## The minimum direct gap across crystals of three elements: finding a match

Here the question is which crystal among 13 crystals of three elements reaches a minimum direct gap of 0.75 eV, within 0.07 eV. We calculate the minimum direct gap candidate by candidate with vdW-DF-C09 in SIESTA. From earlier calculations we know the mean nearest-neighbour distance of each candidate, and these values are collected in the table that follows.

```
candidate                  mean nearest-neighbour distance (Å)
HfPtSi (half-Heusler)                                     2.62
MgZn2O3 (I-4m2)                                           1.98
BaTiO3 (R3m)                                              2.07
ZnPtF6 (R-3)                                              1.97
Cd5SeS4 (R3m)                                             2.54
Pb2TeSe (P3m1)                                            3.07
AlBP2 (P-6m2)                                             2.12
Cu2BrCl (P3m1)                                            2.35
MgSiN2 (R3m)                                              1.80
Cd4HgTe5 (Cm)                                             2.80
MoSnO5 (P2_1/m)                                           1.89
SnPbO3 (cubic perovskite)                                 2.23
ZrHf2Se6 (C2/m)                                           2.67
```

Earlier results for crystals of three elements show that those with a larger mean nearest-neighbour distance mostly have a smaller minimum direct gap, and we use this to guide the choice of candidates. The first candidate is ZnPtF6, and the calculation gives 2.16 eV. The result lies above the target. Following the rule of thumb, we pick a crystal whose mean nearest-neighbour distance is larger, namely Cd4HgTe5 (2.80 Å), and obtain 0.47 eV. A straight line through the last two results puts the target at a mean nearest-neighbour distance of about 2.66 Å. Nearest remaining: ZrHf2Se6 (2.67 Å), which gives 0.49 eV. Because the value is below the target, we look for a smaller mean nearest-neighbour distance and take Cd5SeS4 (2.54 Å). Its result is 0.78 eV. That makes this crystal the one sought, and no further candidates need to be checked.